The question is simple: for which strain along [11-20] under uniaxial stress does the uniaxial stress of MgZnO2 (P-3m1) come to -6.660 GPa, within a margin of 0.700 GPa? Calculations with r2SCAN+D3(BJ)-ATM in the unnamed plane-wave code supply the answer. The choice is limited, as the calculations can be carried out only at -2.4, -1.2, +1.2 and +2.4 %.

We begin at +2.4 %, which yields 6.027 GPa. At this point the value is too high. It is well established that more stretching needs more tensile stress, so -1.2 % is the sensible next step. It gives -3.405 GPa. Drawing a straight line through the two most recent results puts the target near -2.4 %. We run at -2.4 %, the closest setting on offer, and get -7.085 GPa. This falls within the tolerance of the target, and the search ends after three runs.